The search concerns 13 crystals that contain sodium. The aim is to find one with a band gap of 2.2 eV ± 0.2 eV, calculating the candidates one at a time with revPBE in Quantum ESPRESSO. The geometries come from an earlier relaxation with PBEsol.

The candidates and their known mean atomic masses are listed here.

| candidate | structure | mean atomic mass (u) |
|---|---|---|
| NaLiAl2Si4O12 | C2 | 19.4 |
| Na2SiO3 | Cmc2_1 | 20.3 |
| NaAgCl2 | R3m | 50.4 |
| Na2O | Pn-3m | 20.7 |
| NaLiNb2O6 | R3 | 31.2 |
| KNaWCl6 | F-43m | 51.0 |
| NaZr2GaO6 | P4/mmm | 37.1 |
| NaLiAl2O4 | C2/m | 18.5 |
| NaZr2InO6 | P4/mmm | 41.6 |
| NaAlSi2O6 | C2/c | 20.2 |
| Na3SbTe4 | Pm-3m | 87.6 |
| NaCrO2 | C2/m | 26.7 |
| NaLiTaNbO6 | C2 | 40.0 |

Earlier results for crystals that contain sodium show that those with a higher mean atomic mass mostly have a smaller band gap. This guides the choice. The search starts with NaLiAl2Si4O12, which gives 5.7 eV. This is too high, so a crystal with a higher mean atomic mass is next: NaAgCl2, with 50.4 u. It gives 2.3 eV. This crystal is the one sought, and the search ends.